We want a minimum direct gap of 1.4 eV for Be2Cd2TeS3 (P3m1), within 0.1 eV. The setting to change is the thickness of a film with (11-20) faces. All runs are PBEsol calculations in GPAW 26.7.0. The crystal structures were relaxed beforehand with PBE. The available settings are 3.9, 5.9, 7.8 and 9.8 Å. Runs at any other setting are not possible.

We start at 3.9 Å. The result is 2.9 eV. We started at an extreme setting. The value there is too high. This leaves settings on one side only. Next comes 7.8 Å, with a result of 1.7 eV.

The step helped, but too little. A run further on, at 9.8 Å, gives 1.4 eV. That is within the tolerance, so the search stops here.